### Control of the mean nearest-neighbour distance of ZrPCl (P-4m2) by the pressure

The aim is to find the pressure that brings the mean nearest-neighbour distance of ZrPCl (P-4m2) to 2.5977 Å within 0.0004 Å. We calculate this with PBEsol in GPAW 26.7.0. We compute this quantity only at 0, 0.5, 1 and 2 GPa.

At 1 GPa, the calculation yields 2.6021 Å.

The value so far is too high. Since pressure usually brings the atoms closer together, the next run uses 2 GPa, which gives 2.5975 Å.

This result lies within the tolerance, and the search ends.